Exercise: the strain along [010] under uniaxial stress that gives W3SnTe3Se5 (Pm) a chosen mean nearest-neighbour distance

Problem: for W3SnTe3Se5 (Pm), which strain along [010] under uniaxial stress brings the mean nearest-neighbour distance to 2.5959 Å within 0.0005 Å? Each trial is a PBE+D3(BJ) calculation in GPAW 26.7.0. Runs are possible only at -4.5, -3, -1.5 and 0 %.

Start at 0 %: the result is 2.6036 Å. With the value too high and given that stretching a crystal usually moves its atoms apart, the search moves to −3 %. Result: 2.5972 Å. Still short of the target in the right direction, we move further to −4.5 %. It yields 2.5947 Å. Between −4.5 % and −3 % the result passes 2.5959 Å, but no available setting lies within the tolerance. Best: −4.5 %, giving 2.5947 Å. A straight line through the two results gives about −3.8 % for 2.5959 Å.

The runs are listed below in the order in which they were made.

| strain (%) | mean nearest-neighbour distance (Å) |
|---|---|
| 0 | 2.6036 |
| −3 | 2.5972 |
| −4.5 | 2.5947 |